The task is to find a crystal with a surface energy of 2.88 J/m² among 14 films that contain copper. A result within 0.06 J/m² counts. We run EAM in LAMMPS, one candidate at a time.

We already know the mean nearest-neighbour distance of every candidate from earlier calculations. Here they are.

| candidate | crystal structure | film | mean nearest-neighbour distance (Å) |
|---|---|---|---|
| CuPd(110) | CsCl type | 10.7 Å | 2.58 |
| CuPt(10-10) | R-3m | 3.9 Å | 2.53 |
| Ni2Cu3(001) | C2/m | 10.6 Å | 2.48 |
| NiCu4(001) | C2/m | 5.4 Å | 2.51 |
| CoNi2Cu(110) | Pmm2 | 6.0 Å | 2.48 |
| Co3NiCu2(100) | C2/m | 6.2 Å | 2.48 |
| Cu2Au(11-20) | CdI2 type | 6.8 Å | 2.52 |
| AlCoCu(11-20) | P3m1 | 5.3 Å | 2.50 |
| Al2CuAg(110) | P4mm | 5.9 Å | 2.69 |
| Co3NiCu(010) | Imm2 | 7.1 Å | 2.49 |
| AlCu3(001) | Pmmn | 9.0 Å | 2.51 |
| Ni2Cu5(100) | C2/m | 7.9 Å | 2.48 |
| CoNiCuMo(100) | I-4m2 | 7.2 Å | 2.49 |
| NiCu(11-20) | R-3m | 3.8 Å | 2.49 |

We can use a trend seen in films that contain copper. Those with a larger mean nearest-neighbour distance mostly have a lower surface energy.

We begin with NiCu4(001). Its calculated surface energy is 2.29 J/m². With the result below the target, the search moved to Ni2Cu3(001), whose mean nearest-neighbour distance is smaller at 2.48 Å, and obtained 2.84 J/m². So this is the crystal that matches the target of 2.88 J/m². The search ends.